We want the biaxial strain in the (11-20) plane that brings the minimum direct gap of MgZn4CdS6 (R3m) to 1.617 eV, allowing 0.002 eV either way. Calculations with LDA in VASP settle this. The settings we can compute are limited to -1, -0.5, 0, +0.5 and +1 %.

To begin with, we calculate at 0 % and get 1.612 eV. The value is too low. With a single run we cannot yet tell the direction, so the next run is at -1 %, which gives 1.621 eV. From a straight line through the two latest points, the target should lie near -0.56 %. At -0.5 %, the nearest available setting, we get 1.617 eV. This is close enough to the target of 1.617 eV, and the search ends after three runs.